This study searches for the biaxial strain in the (0001) plane that brings the density of AlGaAsN (R3m) to 4.62 g/cm³, to within 0.01 g/cm³, using PBEsol calculations in VASP. Only the settings -0.75, 0, +0.75 and +1.5 % were available for the runs.

Starting from 0 %, the first result is 4.67 g/cm³. At this point the result is too high. It is known that stretching a crystal usually lowers its density. This points the search toward +1.5 %, where the value is 4.57 g/cm³. A linear estimate from the last two results places the target near +0.75 %, so the next run is at +0.75 %, the closest available setting. It yields 4.62 g/cm³. Since this falls within the tolerance, the search is finished.

The table below lists all runs described above, in the order in which they were made.

```json
[
  {"strain (%)": 0, "density (g/cm³)": 4.67},
  {"strain (%)": 1.5, "density (g/cm³)": 4.57},
  {"strain (%)": 0.75, "density (g/cm³)": 4.62}
]
```